Here the aim is to find, among 12 crystals that contain tungsten, one with a formation energy of -0.5454 eV/atom, within 0.0900 eV/atom. The calculations use HSE06 in the unnamed code and cover one candidate at a time.

The following table collects known values. It lists the mean nearest-neighbour distance of each candidate, as found in earlier calculations.

```
candidate	structure	mean nearest-neighbour distance (Å)
WMoN2	P3m1	1.9681
WO3	P4/nmm	1.8068
W2Si3Ge	Amm2	2.5960
Ru3WO8	Immm	1.9000
MgWN2	P6_3/mmc	2.1207
W3MoN4	P-6m2	2.1655
WMoSe6	P4/n	2.3355
BaW2O6	C2/m	1.9800
NbAl10W	P312	2.7574
W3Ge4	I4/mmm	2.6439
VW2N3	R32	2.1211
TaWMo2N4	Amm2	2.1612
```

Earlier results for crystals that contain tungsten show that those with a larger mean nearest-neighbour distance mostly have a higher formation energy. This guides the choice. The search begins with WO3, which gives -2.1155 eV/atom. This lies below the target. A crystal with a larger mean nearest-neighbour distance is tried next: WMoSe6, at 2.3355 Å. The result is -0.1715 eV/atom. A linear estimate from the last two results places the target near a mean nearest-neighbour distance of 2.2338 Å. The closest remaining candidate is W3MoN4 (2.1655 Å). It gives -0.0871 eV/atom. The result for W3MoN4 moved away from the target. This goes against the rule of thumb. So the mean nearest-neighbour distance is not all that counts. The search goes on. To bring the value down, we choose a smaller mean nearest-neighbour distance. BaW2O6 has 1.9800 Å and gives -2.3742 eV/atom. By a linear estimate, the target needs a mean nearest-neighbour distance of about 2.1283 Å. Among the remaining crystals, VW2N3 is closest (2.1211 Å). It gives -0.5282 eV/atom. The value is close enough to -0.5454 eV/atom. This crystal is therefore the answer.